The task is to identify, from 9 films that contain silicon, a crystal whose ionisation energy equals 5.1 eV within 0.1 eV. I proceed candidate by candidate, calculating the ionisation energy with r2SCAN in GPAW. For each candidate I already have the band gap from previous calculations, which the following table lists.

```
candidate       crystal structure              film  band gap (eV)
Si3Sn(100)                   P2/m  17.1 Å, H-capped          0.539
Si2Sn(100)                  I-4m2   4.1 Å, H-capped          1.580
ZrSiC2(11-20)                 R3m             6.6 Å          0.918
SiO2(110)                  rutile             8.9 Å          4.513
SiC(110)              zinc blende   9.2 Å, H-capped          2.434
ZnSiAsP(010)                   Cc             7.7 Å          0.932
TaSiC2(11-20)                 R3m             6.4 Å          0.322
SiGeSn2(11-20)               P3m1   8.4 Å, H-capped          1.170
SiGe2(101)               I4_1/amd   3.9 Å, H-capped          2.276
```

In earlier results for films that contain silicon, the band gap and the ionisation energy have mostly risen together, a larger band gap going with a higher ionisation energy. I follow this trend in picking the next candidate.

The first candidate is SiO2(110), with an ionisation energy of 8.1 eV.

This is too high, so I turned to a crystal with a smaller band gap: Si2Sn(100), whose band gap is 1.580 eV. It gives 4.9 eV.

This is too low, so I turned to a crystal with a larger band gap: SiGe2(101), whose band gap is 2.276 eV. It gives 5.1 eV.

I stop here, since this crystal meets the target of 5.1 eV.